**Dependence of the mean nearest-neighbour distance of NiMo (Pmma) on shear strain between [001] and [100]**

For NiMo (Pmma), the shear strain between [001] and [100] is adjusted until the calculated mean nearest-neighbour distance lies within 0.003 Å of 2.566 Å. All runs use r2SCAN in the unnamed code. The set of permitted settings is restricted to 0, +2.25, +4.5 and +6.75 %.

Starting at 0 %, the result is 2.581 Å. With +4.5 %, the next run gives 2.549 Å. This setting was chosen because the first run, made at the outermost available setting, gave a value above the target, which leaves settings on one side only. From the last two runs a linear estimate gives about +2.1 %, so the next run is at +2.25 %, the nearest setting to it. It returns 2.565 Å. With this result the target of 2.566 Å is reached within the tolerance, and the search stops.